### The effective electron mass of MoS2 (P6_3/mmc) versus the biaxial strain in the (0001) plane, and where it meets the target

The question is at which biaxial strain in the (0001) plane the effective electron mass of MoS2 (P6_3/mmc) reaches 0.518 mₑ, within 0.007 mₑ. I answered it with calculations using PBE+D3(BJ) in VASP. As for the grid, it covers -2, -1, 0, +1 and +2 % and nothing in between, since no other settings could be run.

First try: 0 %, which gives 0.576 mₑ. That is too high, and one run doesn't show which way to go, so the second run is at +1 %. It gives 0.623 mₑ. Drawing a straight line through the last two points puts the target near -1.2 %. At -1 %, the closest setting available, the result is 0.540 mₑ. Based on a straight line through the previous two runs, about -1.5 % should do it. Running at -2 %, the nearest option, gives 0.506 mₑ. No setting hits the target. The target of 0.518 mₑ lies between the results for -2 % and -1 %, two neighbouring settings, but neither is within tolerance. The closest is -2 % at 0.506 mₑ, and a straight line between the two results reaches the target at about -1.6 %.